### Which of the crystals of space group C2/m that contain oxygen has the wanted band gap

We searched 10 crystals of space group C2/m that contain oxygen for one with a band gap of 4.00 eV, within 0.10 eV, computing the band gap of each candidate in turn with WC in FLEUR MaX-R8.1. Each structure was first relaxed with r2SCAN, and these calculations started from the result.

The mean atomic mass, already known for every candidate, is listed below.

\begin{tabular}{lr}
\hline
candidate & mean atomic mass (u) \\
\hline
HfTi3O8 & 38 \\
In2O3 & 56 \\
HfTa3O8 & 71 \\
Si3GeO8 & 24 \\
Co3PdPt2O6 & 64 \\
Sc2AlAg3O6 & 45 \\
SiGe3O8 & 31 \\
HfCdO3 & 68 \\
ScAl2Ag3O6 & 43 \\
Si3SnO8 & 28 \\
\hline
\end{tabular}

Earlier results for crystals of space group C2/m that contain oxygen show that those with a higher mean atomic mass mostly have a smaller band gap, which guides the choice among these candidates. A first calculation for ScAl2Ag3O6 yields a band gap of 1.57 eV. Too low, so a lower mean atomic mass was needed next. Si3SnO8, with a mean atomic mass of 28 u, yields 3.47 eV. A straight line through the last two results puts the target at a mean atomic mass of about 24 u. Of the remaining candidates, Si3GeO8 (24 u) comes nearest, and it gives 4.02 eV. This is within the tolerance, so the crystal sought has been found after three runs.